# Candidates from point defects in crystals that contain hafnium with a required maximum gap near the Fermi level

Among 8 point defects in crystals that contain hafnium, one with a maximum gap near the Fermi level of 0.64 eV (tolerance 0.04 eV) is sought. Candidates are calculated one after the other with PBE+D3(BJ) in the unnamed code.

Earlier calculations provide the distance to the site's neighbours for every candidate, as summarised below.

| candidate | crystal structure | defect | mean distance to neighbours (Å) |
|---|---|---|---|
| HfSe2 | CdI2 type | Br-doped, cell of 27 atoms | 2.8100 |
| ZrHfBr8 | P2 | Te-doped, cell of 40 atoms | 2.7271 |
| ZrHf3Se3S5 | Cm | Sc-doped, cell of 24 atoms | 2.6004 |
| ZrHfSe2S2 | P3m1 | 11.1% In, +2.4% biaxial strain in the (0001) plane | 2.7195 |
| HfNCl | R-3m | C-doped, +1.6% biaxial strain in the (0001) plane, cell of 24 atoms | 2.1845 |
| Hf3TiSe3S5 | P3m1 | Bi-doped, cell of 48 atoms | 2.7357 |
| HfSnSe2S2 | P3m1 | I-doped, cell of 24 atoms | 2.9472 |
| HfSeS | P3m1 | P-doped, +1.5% biaxial strain in the (0001) plane, cell of 27 atoms | 2.5541 |

Since earlier results for point defects in crystals that contain hafnium show that a larger distance to the site's neighbours mostly goes with a smaller maximum gap near the Fermi level, the distance to the site's neighbours serves as a guide in this search.

We start with C-doped HfNCl, which gives 1.51 eV.

This is too high, so a crystal with a larger distance to the site's neighbours is next: Sc-doped ZrHf3Se3S5, whose distance to the site's neighbours is 2.6004 Å. It gives 0.23 eV.

A straight line through the last two results places the target at a distance to the site's neighbours of about 2.4672 Å. The closest remaining candidate is P-doped HfSeS (2.5541 Å), which gives 0.50 eV.

According to the search rule and the results of the three runs made so far, the wanted distance to the site's neighbours lies between 2.1845 Å and 2.5541 Å. None of the crystals not yet tried lies in that range. The search therefore ends without a match, the closest result being that of P-doped HfSeS at 0.50 eV.